We have 12 crystals of three elements. We look for one with an electronic permittivity of 2.27, within 0.20. Each candidate is calculated separately with PW91, using VASP 6.6.1. The atomic positions and cells had already been relaxed with PBEsol.

From earlier calculations, each candidate has a known band gap. The table gives them.

| candidate | structure | band gap (eV) |
|---|---|---|
| ScAlO3 | R3c | 4.766 |
| BaHF | half-Heusler | 3.812 |
| SrHF | half-Heusler | 4.599 |
| Be2TeSe | P-4m2 | 1.834 |
| CaPbF4 | R-3m | 4.606 |
| LiHS | Ama2 | 3.388 |
| CdHF | half-Heusler | 2.228 |
| ZnHF | half-Heusler | 2.113 |
| ScAlN2 | R3m | 3.045 |
| Be4TeSe3 | P-43m | 2.001 |
| SrCaF4 | R-3m | 7.107 |
| Be4Te3Se | P-43m | 1.934 |

What do earlier results tell us? For crystals of three elements, the electronic permittivity is mostly lower when the band gap is larger. We pick candidates with this in mind.

The first candidate is BaHF. Its electronic permittivity comes out as 2.89.

This is too high. So we pick a crystal with a larger band gap: SrHF, with 4.599 eV. It gives 2.76.

The value exceeds the target. Next is CaPbF4, with a larger band gap, namely 4.606 eV. The calculation gives 2.82.

The value for CaPbF4 went away from the target. The band gap is clearly not the only factor. The search continues. We are too high. A crystal with a larger band gap should help. ScAlO3 has 4.766 eV and gives 4.18.

For ScAlO3 the value moved the wrong way. The rule of thumb fails here. The band gap alone does not decide the result. We continue. We are too high. A crystal with a larger band gap should help. SrCaF4 has 7.107 eV and gives 2.27.

So this is the crystal we wanted. The search took five runs.